The exercise asked at which pressure the density of states near the Fermi level of Ti2MnOs (Heusler) reached 0.595 states/eV per atom, within 0.002 states/eV per atom. Calculations with revPBE in PySCF 2.15.1 were used to answer it. Before these calculations, the crystal structures had been relaxed with PBE. Calculations were limited to the settings 0, 1.5, 3, 4.5 and 6 GPa.

The first run, at 0 GPa, gave 0.816 states/eV per atom. With the first run at the end of the available range and its result too high, every remaining candidate lay on one side. We took 3 GPa next and obtained 0.604 states/eV per atom.

The direction was right, though the step was too small. A run at 4.5 GPa, further along, gave 0.600 states/eV per atom. Treating the last two results as lying on a straight line gave an estimate of about 6.4 GPa, so the next run was made at 6 GPa, yielding 0.596 states/eV per atom. With the result inside the tolerance around the target of 0.595 states/eV per atom, the search finished after four runs.

The table below lists every run described above, in the order in which it was carried out.

```
pressure (GPa)  DOS within 0.2 eV of the Fermi level (states/eV per atom)
0                                                                   0.816
3                                                                   0.604
4.5                                                                 0.600
6                                                                   0.596
```